The search covers 13 crystals with the fluorite structure. Goal: a density of 7.4 g/cm³, within 0.3 g/cm³. Each candidate is run separately with PBEsol in GPAW. Already at hand is the mean atomic mass of every candidate:

```
candidate  mean atomic mass (u)
NbSi2                     49.69
CaCl2                     36.99
CoRh2                     88.25
CaF2                      26.02
CoSi2                     38.37
SiO2                      20.03
SrH2                      29.88
IrSn2                    143.21
PO2                       20.99
CuSn2                    100.32
CaBr2                     66.63
CeO2                      57.37
NiW2                     142.12
```

The choice rests on earlier results for crystals with the fluorite structure. There, the density is mostly higher where the mean atomic mass is higher.

Starting with CaF2 gives 3.2 g/cm³.

Too low. A crystal with a higher mean atomic mass comes next: CaBr2, at 66.63 u. It gives 3.8 g/cm³.

To bring the value up, the next candidate has a higher mean atomic mass: CuSn2 (100.32 u). It returns 7.7 g/cm³.

With this result, the crystal sought is identified.